Search over pressure for a target volume per atom in B6P (R-3m)

The aim here is to find the pressure at which B6P (R-3m) has a volume per atom of 8.890 Å³, within 0.010 Å³. The volume per atom was calculated with WC in SIESTA. The setting can take only the values 0, 1.5, 3 and 4.5 GPa, and no other values were available for the calculations.

The search begins at 3 GPa, with a result of 8.787 Å³. At this point the value is too low. It is known that pressure lowers the volume per atom. Following this, we chose 1.5 GPa, which gives 8.851 Å³. Fitting a straight line to the last two points gives an estimate of about 0.6 GPa. The next run is at the nearest available setting, 0 GPa, and gives 8.918 Å³. None of the settings reaches the target of 8.890 Å³ within the tolerance. It lies between the results for the neighbours 0 GPa and 1.5 GPa. Of these, 0 GPa is closer, giving 8.918 Å³, and a straight line between the two results reaches the target at about 0.6 GPa.